Finding the pressure that sets the density of Ir (fcc)

The target is a density of 24.24 g/cm³ for Ir (fcc), with a tolerance of 0.08 g/cm³. The pressure is varied, and each setting is calculated with PBEsol in the unnamed plane-wave code. Only the values -2, -1, 0, 0.9, 2.1, 4.5, 9, 15, 22.5 and 30 GPa can be sampled in the calculations.

The first run, at 9 GPa, gives 23.22 g/cm³.
The value is too low at this point. We moved to 22.5 GPa, since pressure raises the density. The new value is 23.91 g/cm³.
From a straight line through the last two points, the target lies at about 28.96 GPa. The run at 30 GPa gives 24.26 g/cm³.
This is within the tolerance of the target. The search ends here.

All runs described above are listed below in the order they were made.

\begin{tabular}{lr}
\hline
pressure (GPa) & density (g/cm³) \\
\hline
9 & 23.22 \\
22.5 & 23.91 \\
30 & 24.26 \\
\hline
\end{tabular}